Pressure needed for a given Drude plasma energy in MoP (WC type)

Which pressure gives MoP (WC type) a Drude plasma energy of 5.69 eV, within 0.01 eV? Runs with PBEsol in the unnamed plane-wave code settle it. Runs are possible only at the following settings: 0, 2, 4 and 6 GPa.

Starting at 4 GPa gives 5.65 eV. The result is too low, and a single run cannot tell which way to move. At 6 GPa it is 5.70 eV. This is within the tolerance of the target, so the search ends. Between the runs, the target of 5.69 eV lies at about 5.60 GPa.